# Which biaxial strain in the (0001) plane gives PtRh5B6 (R32) the in-plane stress we want?

The task is to find the biaxial strain in the (0001) plane at which PtRh5B6 (R32) has an in-plane stress of -2.722 GPa, within 0.300 GPa, using PBEsol calculations in Quantum ESPRESSO 7.5. Here the choice is restricted: a run can be set up at -1, -0.5, +0.5 and +1 %, but nowhere else.

To begin with, a calculation at +1 % yields 2.919 GPa. The result so far is too high, and physics points the way: more stretching needs more tensile stress. Moving accordingly to +0.5 % gives 1.476 GPa. Drawing a straight line through the last two results points to roughly -0.95 %. The closest setting on offer, -1 %, yields -2.809 GPa. This lands close enough to the target of -2.722 GPa, and the search stops there.